The search looks among 11 crystals of space group P-31m that contain oxygen for one with a lattice parameter a of 4.8878 Å ± 0.0300 Å. Candidates are calculated one by one with PBEsol in ABINIT. The following table gives the known mean atomic mass of every candidate.

| candidate | mean atomic mass (u) |
|---|---|
| Nb2PbO6 | 54.33 |
| PbSb2O6 | 60.75 |
| In2MoO6 | 46.84 |
| La2MoO6 | 52.20 |
| Ti6O | 43.31 |
| Ta2PbO6 | 73.90 |
| SrBi2O6 | 66.84 |
| SrSb2O6 | 47.46 |
| PbAs2O6 | 50.34 |
| Al2MoO6 | 27.32 |
| SrAs2O6 | 37.05 |

Within crystals of space group P-31m that contain oxygen, earlier results link a higher mean atomic mass to a larger lattice parameter a in most cases. Candidates are chosen with this in mind.

We start with Al2MoO6: 4.7603 Å. Since the value is below the target, the next candidate has a higher mean atomic mass: SrAs2O6 at 37.05 u, giving 4.8848 Å. This crystal meets the target of 4.8878 Å, and the search stops here.